This section determines the uniaxial strain along z that gives MoTe2 (P6_3/mmc) an energy above the undeformed crystal of 8 meV/atom, within 1 meV/atom, from PBEsol calculations in the unnamed code. The available settings are limited to -3, -2.4, -1.8 and -1.2 %.

The search begins at -1.2 %, which gives 1 meV/atom. So far the result is too low. From physics, the energy rises as the crystal is deformed further. This points to -1.8 %, and the run gives 3 meV/atom. The value moves toward the target but does not reach it. We go further, to -2.4 %, and obtain 5 meV/atom. The last step went the right way but not far enough, so we continue to -3 %. This gives 8 meV/atom. This lies within the tolerance of the target, and the search ends here.

The table that follows gives each run described above, in chronological order.

| strain (%) | energy above the undeformed crystal (meV/atom) |
|---|---|
| -1.2 | 1 |
| -1.8 | 3 |
| -2.4 | 5 |
| -3 | 8 |